We look for a crystal with a minimum optical phonon frequency of 103.5 cm⁻¹, allowing 7.0 cm⁻¹, among 9 elemental crystals. One candidate at a time is calculated with PBE in VASP 6.6.1.

The following table collects the mean nearest-neighbour distance of the candidates from earlier calculations.

| candidate | mean nearest-neighbour distance (Å) |
|---|---|
| Rh (hcp) | 2.698 |
| Sb (R-3m) | 2.954 |
| Rb (hcp) | 5.012 |
| Al (P6_3/mmc) | 2.850 |
| Ru (hcp) | 2.660 |
| Li (hcp) | 3.052 |
| Be (hcp) | 2.211 |
| Au (P6_3/mmc) | 2.913 |
| Ge (I4_1/amd) | 2.701 |

Within elemental crystals, the minimum optical phonon frequency has mostly been lower where the mean nearest-neighbour distance is larger, according to earlier results. This rule, limited to elemental crystals, steers the choice of candidates.

We begin with Rb. Its minimum optical phonon frequency comes out as 18.3 cm⁻¹. Since the result lies below the target, we turn to a crystal with a smaller mean nearest-neighbour distance. This is Li, at 3.052 Å, and it gives 108.4 cm⁻¹. That is within the tolerance of the target, and this crystal is the one we wanted.